To determine the biaxial strain in the (100) plane at which Ba2VFeO6 (Pmm2) attains a maximum atomic spin moment of 2.79 μB, within 0.02 μB, a series of PBEsol calculations was carried out in VASP. Only the settings -4.5, -3, -1.5 and 0 % can be examined, as the runs are restricted to these values.

The value obtained at 0 %, the starting point, is 3.12 μB. With the first run placed at one end of the range of settings and its result too high, the remaining candidates all lay on one side, and the following run, at −1.5 %, gave 3.09 μB. Continuing in the same direction, the calculation at −3 % gives 3.01 μB. The previous step fell short of the target, so the setting was taken further, to −4.5 %, where the value is 2.78 μB. This is close enough to the target of 2.79 μB, and the search ended after four runs. An interpolation between the calculated points places an exact value of 2.79 μB near −4.43 %.